### Search for a target longitudinal speed of sound among crystals of space group P-43m that contain carbon

Using MACE-MPA-0 in MACE, the longitudinal speed of sound of 12 crystals of space group P-43m that contain carbon is calculated one candidate at a time until one lies within 0.200 km/s of 4.982 km/s.

The table below lists the mean nearest-neighbour distance of each candidate from earlier calculations.

| candidate | mean nearest-neighbour distance (Å) |
|---|---|
| TaSi3C4 | 1.938 |
| SiSn3C4 | 2.033 |
| Sn5C3 | 2.329 |
| GeSn4C3 | 2.289 |
| SnC7 | 1.683 |
| SiC7 | 1.630 |
| GePb4C3 | 2.405 |
| Ge5C3 | 2.090 |
| Si7C | 2.125 |
| Ge7C | 2.215 |
| Ta3SiC4 | 1.946 |
| Si3SnC4 | 1.950 |

The choice is guided by earlier results for crystals of space group P-43m that contain carbon, in which a larger mean nearest-neighbour distance mostly coincides with a lower longitudinal speed of sound.

We start with SiC7, which gives 12.643 km/s.

Being above the target, this calls for a larger mean nearest-neighbour distance. GePb4C3, at 2.405 Å, gives 3.373 km/s.

A linear estimate from the last two results places the target near a mean nearest-neighbour distance of 2.270 Å. The closest remaining candidate is GeSn4C3, at 2.289 Å, with 4.920 km/s.

The crystal matches the target value 4.982 km/s within the tolerance, which ends the search.